This section searches 10 crystals that contain oxygen for a volume per atom of 11.2 Å³, within 0.1 Å³. Calculations are done individually with MACE 0.3.16, using MACE-MPA-0+D3(BJ). The mean atomic mass of each candidate is already known and is listed below.

```
candidate          mean atomic mass (u)
ZrO2 (rutile)                     41.07
ZrSiGe2O8 (Pm)                    32.71
HfSnO4 (I4_1/amd)                 60.20
Y2GaInO6 (R3)                     45.83
Bi2IClO2 (Pmn2_1)                102.05
AlGaO3 (R32)                      28.94
YTaO4 (C2/c)                      55.64
SiGeN2O (Cm)                      28.95
Zr2HfGeO8 (P-4m2)                 46.80
Ga2O3 (R-3c)                      37.49
```

Earlier results show that volumes per atom of crystals that contain oxygen mostly rise with their mean atomic masses. The choice of candidates follows this.

The first candidate is HfSnO4. Its volume per atom comes out as 13.2 Å³.

Too high. Moving to a lower mean atomic mass, the next run is Zr2HfGeO8 (mean atomic mass 46.80 u), with a result of 11.1 Å³.

This is the required crystal. The search is complete after two runs.